## Tuning the in-plane stress of ZrHf2NbO8 (Pmm2) by biaxial strain in the (001) plane

This memo reports a search for the biaxial strain in the (001) plane at which ZrHf2NbO8 (Pmm2) has an in-plane stress of -4.9 GPa, to within 1.0 GPa. All runs use PET-OMat-S in UPET. Runs are available only at -2, -1, +1 and +2 %.

First, at +2 %: 10.1 GPa. Current result: too high. It is known that more stretching needs more tensile stress. That points to +1 %, which gives 5.2 GPa. The next setting comes from a straight line through the last two runs, which hits the target at roughly -1.1 %. Nearest available is -1 %, with -5.5 GPa. That is within tolerance of the target, so the search stops here.